# Screening crystals that contain chromium for a target transverse speed of sound

Among 12 crystals that contain chromium, we seek one with a transverse speed of sound of 3.5 km/s ± 0.1 km/s, computing candidates in turn with CHGNet 0.3.0 using the chgnet package. From earlier calculations, the candidates have the following mean nearest-neighbour distances:

| candidate | mean nearest-neighbour distance (Å) |
|---|---|
| LiCrS2 (P-3m1) | 2.4739 |
| CrMoO6 (P4/mmm) | 1.8516 |
| Cr3NiO6 (R3) | 1.9837 |
| TiTa2CrO8 (Imm2) | 1.9916 |
| CrN (rock salt) | 2.0796 |
| LuCrFeO4 (R3m) | 2.0488 |
| MgCr2O4 (spinel) | 2.0103 |
| Mg2CrSO8 (Amm2) | 1.6538 |
| CrN (I4/mmm) | 2.0747 |
| CrReO6 (P4/mmm) | 1.8577 |
| CrFe3O6 (R3) | 1.9914 |
| Mg2CrSeO8 (Amm2) | 1.7345 |

Guided by earlier results, in which crystals that contain chromium with a larger mean nearest-neighbour distance mostly show a lower transverse speed of sound, the search proceeds accordingly. The calculation begins with CrMoO6 and yields 4.4 km/s. Too high. A larger mean nearest-neighbour distance is needed, so CrN (rock salt) (mean nearest-neighbour distance 2.0796 Å) is calculated, giving 2.7 km/s. A linear estimate places the target near a mean nearest-neighbour distance of 1.9723 Å. The closest remaining candidate, Cr3NiO6 at 1.9837 Å, yields 3.3 km/s. The value is too low. CrReO6, with a smaller mean nearest-neighbour distance (1.8577 Å), gives 3.9 km/s. No untried candidate has a mean nearest-neighbour distance between 1.8577 Å and 1.9837 Å, the interval implied by the results so far and by the rule guiding the search. The search therefore ends without a match. The closest result is 3.3 km/s, for Cr3NiO6.